## Crystals that contain oxygen: locating a crystal with a prescribed band gap

To identify a crystal with a band gap of 3.5 eV (tolerance 0.2 eV) among 16 crystals that contain oxygen, r2SCAN calculations were run in VASP for one candidate at a time. Prior to these calculations, the structures were relaxed with PBEsol. The search was guided by the known mean atomic mass of each candidate, given in the table below.

\begin{tabular}{lrr}
\hline
candidate & structure & mean atomic mass (u) \\
\hline
RbKNb2O6 & Amm2 & 41 \\
BaZrNbPbO6 & I4/mmm & 62 \\
BaSnO3 & R-3c & 61 \\
HfGeO4 & P-4m2 & 53 \\
Si2N2O & Cmc2\_1 & 20 \\
Sr2HfTiO6 & Amm2 & 50 \\
KVTeO & Pmm2 & 58 \\
SrMnO3 & cubic perovskite & 38 \\
Sc2TaNbGe4O16 & C2 & 38 \\
Ti2MnPbO6 & P4/mmm & 45 \\
Ga2HgPb2O6 & R-3m & 77 \\
LaNbO4 & Cmmm & 49 \\
LiAlGeO4 & I-4 & 24 \\
P2TeO2 & I4/mmm & 44 \\
SnSiO4 & Pc & 35 \\
ZrTiPb2O6 & I4/m & 65 \\
\hline
\end{tabular}

Earlier results for crystals that contain oxygen showed that those with a higher mean atomic mass mostly had a smaller band gap. This guided the choice of candidates.

1. The first candidate was LaNbO4, for which the band gap came out as 2.4 eV.
2. As the last result was too low, the search moved to a lower mean atomic mass and took Sc2TaNbGe4O16 (38 u), giving 3.4 eV.

This crystal met the requirement, and the search ended after two runs.